Looking among films with (110) faces for one with the wanted electron affinity

Among 13 films with (110) faces, I looked for one with an electron affinity of 3.08 eV to within 0.10 eV. The calculations were done with RPBE in GPAW 26.7.0, one candidate at a time. These values were computed on structures that had already been relaxed with PBE.

We already have the band gap of each candidate from earlier calculations. I have listed them here:

| candidate | crystal structure | film | band gap (eV) |
|---|---|---|---|
| ZrTiO4(110) | Pmc2_1 | 3.6 Å | 3.5 |
| AlCuTe2(110) | I-42d | 10.8 Å | 1.0 |
| Si(110) | Ia-3 | 7.1 Å, H-capped | 1.2 |
| SnPbTe2(110) | P4/mmm | 9.7 Å | 0.4 |
| CsKF2(110) | P4/mmm | 5.8 Å | 4.1 |
| ZrSnSe4(110) | Imma | 5.4 Å | 0.7 |
| SiCO4(110) | C222_1 | 4.5 Å | 6.7 |
| SiGeO4(110) | C222_1 | 5.1 Å | 4.4 |
| SiSn(110) | zinc blende | 8.6 Å, H-capped | 1.3 |
| AlAs(110) | zinc blende | 16.2 Å | 1.1 |
| MgO(110) | – | 10 Å, Mg at the surface | 2.1 |
| NaAgO(110) | half-Heusler | 8.1 Å | 0.2 |
| Mg5Zn2O7(110) | – | 10 Å, Zn at the surface | 1.2 |

What helps here is that, for films with (110) faces, earlier results show a larger band gap mostly going with a smaller electron affinity. I picked candidates on that basis.

Starting with AlAs(110), the result was 4.04 eV. The value is too high, so the next choice was MgO(110), whose band gap is larger at 2.1 eV. It came out at 2.37 eV. A linear estimate from the last two results points to a band gap of about 1.7 eV. I took SiSn(110), the nearest of those left with 1.3 eV, and got 3.17 eV. That matches the target of 3.08 eV within the tolerance, so this is the crystal I was looking for. It took three runs to find it.